We look for the biaxial strain in the (001) plane at which Al5Sb3Te3 (Pmm2) has a volume per atom of 31.271 Å³, within 0.030 Å³. The runs use HSE06 in VASP 6.6.1. Calculations exist for 0, +0.5, +1 and +1.5 % and for no other settings.

The first run, at 0 %, gives 30.940 Å³. The value so far is too low. Since stretching a crystal usually gives it more volume, the next setting is +1 %. It gives 31.284 Å³. That is close enough to 31.271 Å³. The search stops after two runs.